### The biaxial strain in the (0001) plane at which La3AgSiS7 (P6_3) attains a chosen volume per atom

The aim here is to find the biaxial strain in the (0001) plane at which La3AgSiS7 (P6_3) has a volume per atom of 22.91 Å³ to within 0.02 Å³. We address this with PBE in VASP 6.6.1. Runs are available at -1.5, -1, -0.5 and 0 % and at no other settings.

A first run at 0 % returns 23.17 Å³.

The value so far is too high. Since stretching a crystal usually gives it more volume, the next run moved to −1 %, which gave 22.90 Å³. This is within the tolerance of the target value, so the search ends here after two runs.